You want to know which of 11 crystals of the Cu3Au type comes to a density of 8.6 g/cm³, give or take 0.4 g/cm³. I work through them one at a time with PBE in the unnamed code.

The table below lists the mean atomic mass of each candidate, which is already known.

```
candidate  mean atomic mass (u)
MoSb3                    115.31
Mg3Cl                     27.09
LaOs3                    177.40
OsC3                      56.57
WF3                       60.21
Ca3S                      38.07
MoP3                      47.22
ZnSe3                     75.57
Sn3Br                    109.01
Mo3H                      72.21
Na3Ti                     29.21
```

Earlier results for crystals of the Cu3Au type show that those with a higher mean atomic mass mostly have a higher density, and I use that to guide the choice. First comes Na3Ti. Its density is 1.7 g/cm³. The result falls short, so a crystal with a higher mean atomic mass comes next. For Sn3Br (109.01 u) I get 6.3 g/cm³. Too low, so I move to a higher mean atomic mass. MoSb3 has 115.31 u and comes out at 8.3 g/cm³. This lies within the tolerance, so the search ends with this crystal after three runs.